### On the biaxial strain in the (001) plane required for a given band gap of YScGaN3 (Cm)

Calculations with PBEsol, performed in VASP 6.6.1, are used to determine the biaxial strain in the (001) plane at which YScGaN3 (Cm) attains a band gap of 0.61 eV, to within 0.01 eV. The set of settings at which calculations were possible is limited to -3, -2, -1 and 0 %.

The first calculation, at 0 %, gives 0.68 eV. A value that is too high at an extreme setting leaves only one direction open. Accordingly, -1 % was examined next, and it gave 0.67 eV.

The last step moved the value in the right direction but not far enough, so the next calculation goes further, to -2 %. It gives 0.61 eV. The result is therefore within the tolerance, and the search concludes.